Finding the biaxial strain in the (100) plane that gives CuBSe2 (I-42d) a chosen minimum direct gap

Our goal: tune the biaxial strain in the (100) plane until the minimum direct gap of CuBSe2 (I-42d) comes to 1.81 eV, to within 0.02 eV. Each run is a TASK calculation done in VASP 6.6.1. The crystal structures were relaxed beforehand with HSE06, and these calculations start from those structures. Keep in mind that runs are possible only at -4.5, -3, -1.5 and 0 %, and at no other setting.

The first run is at 0 %, and it gives 2.11 eV. Since the first run sat at one end of the range and its value was already too high, there is only one direction left to go. So we move to -1.5 %, which gives 2.00 eV. If we draw a straight line through the last two points, it hits the target near -4.1 %. So we run at -4.5 %, the closest available setting, and get 1.80 eV. This is close enough to 1.81 eV, and we can stop after three runs.